This search asks at which pressure the density of Bi3Se4 (R-3m) reaches 8.05 g/cm³, within 0.02 g/cm³. rev-vdW-DF2 calculations in VASP answer it. For this question, the data set offers runs at 0, 0.5, 1, 1.5 and 2 GPa and nowhere else.

We start at 0 GPa and obtain 7.68 g/cm³.

The current value is too low, and pressure raises the density. The search therefore continues with 0.5 GPa, where it finds 7.79 g/cm³.

A straight line through the last two runs reaches the target at about 1.68 GPa. The nearest available setting is 1.5 GPa, which gives 7.97 g/cm³.

A linear estimate from the last two runs puts the target near 1.94 GPa. We run at 2 GPa, the closest setting available, and obtain 8.05 g/cm³.

With this result inside the tolerance, the search is complete.

This table collects the runs described so far and keeps their order of execution.

| pressure (GPa) | density (g/cm³) |
|---|---|
| 0 | 7.68 |
| 0.5 | 7.79 |
| 1.5 | 7.97 |
| 2 | 8.05 |